The question considered here is which pressure gives CsRbSr2I6 (P4/mmm) a minimum direct gap of 3.744 eV, to within 0.005 eV. It is answered with PBEsol calculations carried out in GPAW 26.7.0. The set of settings at which calculations were possible is limited to 0, 1, 2 and 4 GPa.

Calculated at 0 GPa, the value is 3.694 eV. A value that is too low at an extreme setting leaves only one direction open. Accordingly, 1 GPa was examined next, and it gave 3.736 eV. The direction was correct but the step too small. A further run at 2 GPa yields 3.759 eV. No setting satisfies the requirement. The target, 3.744 eV, falls between the results obtained with the neighbouring settings 1 GPa and 2 GPa, and neither is within the tolerance. Setting 1 GPa comes nearest, with 3.736 eV. Interpolating linearly between the two gives approximately 1.3 GPa.